## Selecting a crystal with a target degree of spin polarisation near the Fermi level from crystals that contain bismuth

Calculations with PBE in Quantum ESPRESSO are used to search 11 crystals that contain bismuth for one whose degree of spin polarisation near the Fermi level comes to 35 %, allowing a deviation of 4 %, with one candidate calculated at a time. For each of the candidates, the mean nearest-neighbour distance is known from previous calculations, as summarised in the table that follows.

| candidate | structure | mean nearest-neighbour distance (Å) |
|---|---|---|
| NbCu2BiO6 | R-3 | 1.953 |
| Sr2RuBiO6 | P4/mmm | 2.191 |
| Mn6GaBi | P-6m2 | 2.534 |
| BaMnBiP | I4/mmm | 2.891 |
| InCo3AgBi | P-6m2 | 2.626 |
| Cr6GaBi | P-6m2 | 2.485 |
| BaSrCrBiO6 | F-43m | 2.143 |
| Co4GeBi | P-6m2 | 2.427 |
| Sc2MnBiO6 | R3 | 2.091 |
| La2RuBiO6 | R3 | 2.174 |
| VBiN2F2 | Cmmm | 2.000 |

Among crystals that contain bismuth, a larger mean nearest-neighbour distance has mostly gone together with a lower degree of spin polarisation near the Fermi level in earlier results, which provides a guide for the search.

The first crystal calculated is Mn6GaBi, which gives 4 %.

Since this is too low, a crystal with a smaller mean nearest-neighbour distance is taken next: Sr2RuBiO6, with a mean nearest-neighbour distance of 2.191 Å, which gives 61 %.

A straight line through the last two results puts the target at a mean nearest-neighbour distance of about 2.347 Å. Among the remaining candidates, Co4GeBi comes nearest, with 2.427 Å, and it gives 41 %.

A linear estimate from the two latest results gives a mean nearest-neighbour distance of about 2.498 Å for the target, and Cr6GaBi, which at 2.485 Å comes nearest among the remaining crystals, gives 35 %.

The search therefore ends with this crystal, which matches the target of 35 % after four runs.